Which of 15 crystals that contain indium has a maximum zone-centre phonon frequency without LO shift of 374.6 cm⁻¹, within 20.0 cm⁻¹? The maximum zone-centre phonon frequency without LO shift was calculated with PBEsol in Quantum ESPRESSO 7.5, one candidate at a time.

The mean atomic mass of every candidate is already known and is listed below.

| candidate | structure | mean atomic mass (u) |
|---|---|---|
| AlIn2SbP2 | I-4m2 | 73.4 |
| ScAlIn2N4 | Cmmm | 44.7 |
| NaInF2 | R-3m | 44.0 |
| In3SbAsP | Imm2 | 95.4 |
| InTlS2 | R-3m | 95.8 |
| In4SbAs2P | Pmm2 | 95.2 |
| LiInO2 | I4_1/amd | 38.4 |
| ZnIn2Te4 | I-4 | 115.1 |
| GaInO3 | R3c | 46.5 |
| InH3O3 | P6_3/m | 23.7 |
| Ga3InAs4 | P-43m | 78.0 |
| In2BP3 | Imm2 | 55.6 |
| ScAlIn2N4 | Pm | 44.7 |
| AlInSbAs | Pmm2 | 84.6 |
| Al2InAsP2 | I-4m2 | 50.9 |

The choice is guided by earlier results for crystals that contain indium. In these, crystals with a higher mean atomic mass mostly have a lower maximum zone-centre phonon frequency without LO shift. First in line is In3SbAsP. Its maximum zone-centre phonon frequency without LO shift is 285.2 cm⁻¹. Below the target, so the search turns to a lower mean atomic mass. For In4SbAs2P, with a mean atomic mass of 95.2 u, the result is 301.2 cm⁻¹. The value falls short, which points to a crystal with a lower mean atomic mass. Next is AlInSbAs (84.6 u), giving 322.6 cm⁻¹. A straight line through the last two results puts the target at a mean atomic mass of about 58.8 u. Of the crystals left, In2BP3 comes nearest (55.6 u), and it gives 689.4 cm⁻¹. A linear estimate from the last two results points to a mean atomic mass near 80.5 u. The closest remaining candidate is Ga3InAs4, at 78.0 u, which yields 248.0 cm⁻¹. The last two results, joined by a straight line, suggest a mean atomic mass of about 71.6 u. The nearest candidate still available is AlIn2SbP2 at 73.4 u. It gives 379.3 cm⁻¹. That matches the target of 374.6 cm⁻¹, and the search ends with this crystal.